**Setting the volume per atom of Ag (fcc) by pressure**

I ran PBE+D3(BJ) in VASP 6.6.1 to find the pressure at which Ag (fcc) reaches a volume per atom of 14.83 Å³. The tolerance was 0.10 Å³. At the moment the only settings I can compute are 0, 5, 10, 15 and 20 GPa.

At 0 GPa, the first result is 16.86 Å³. Right now the value is too high. Since pressure lowers the volume per atom, I moved to 10 GPa. The value there is 15.68 Å³.

The linear estimate from the last two runs is about 17.2 GPa. I used 15 GPa, the closest setting, and got 15.24 Å³. A straight line through the last two runs reaches the target at about 19.7 GPa. The nearest available setting is 20 GPa, which gives 14.87 Å³. This one is within the tolerance. The search is finished.